The question is which share of N replaced by As brings the density of Al2Ga3InN6 (Cm) to 5.270 g/cm³ within 0.020 g/cm³. It is answered by runs with SevenNet-0 in SevenNet. The available settings are limited to 0, 33.3, 66.7, 83.3 and 100 %.

The search begins at 66.7 %, which gives 4.998 g/cm³. This is too low. One run does not show which way to go, so a second run follows at 83.3 %. It gives 4.693 g/cm³. The direction was wrong, so the next run is at 33.3 %, on the other side. It gives 5.269 g/cm³. This matches the target of 5.270 g/cm³ within the tolerance. The search stops here.

The following table gives all runs in sequence.

```
share replaced (%)  density (g/cm³)
66.7                          4.998
83.3                          4.693
33.3                          5.269
```